The search looks among 16 crystals of space group Fm-3m for one with a density of 6.587 g/cm³, within 0.300 g/cm³. Candidates are calculated one by one with r2SCAN in the unnamed plane-wave code.

The table lists the known mean atomic mass of every candidate.

| candidate | mean atomic mass (u) |
|---|---|
| Cs3CoF6 | 57.17 |
| Nb3W | 115.64 |
| InCu7 | 69.96 |
| Tl2OsBr6 | 119.82 |
| KScTi2O6 | 27.58 |
| Cs2YAgBr6 | 94.20 |
| KBaV2O6 | 37.43 |
| Ca6BiSbN2 | 59.92 |
| K2SiF6 | 24.47 |
| Ni7Pd | 64.66 |
| LaMg3 | 52.96 |
| Mg2Sc6N | 36.93 |
| Cs2AgBiCl6 | 79.54 |
| VMo3 | 84.70 |
| Ba2AlOsSe6 | 96.57 |
| TiZn3 | 61.00 |

For crystals of space group Fm-3m, earlier results link the mean atomic mass to the density: where the mean atomic mass is higher, the density is mostly higher. The choice of candidates follows this.

The search starts with Cs2YAgBr6, which gives 4.379 g/cm³.

Too low, so the search moves to a higher mean atomic mass. Tl2OsBr6, with 119.82 u, gives 6.546 g/cm³.

This crystal satisfies the target, and no further candidates are needed.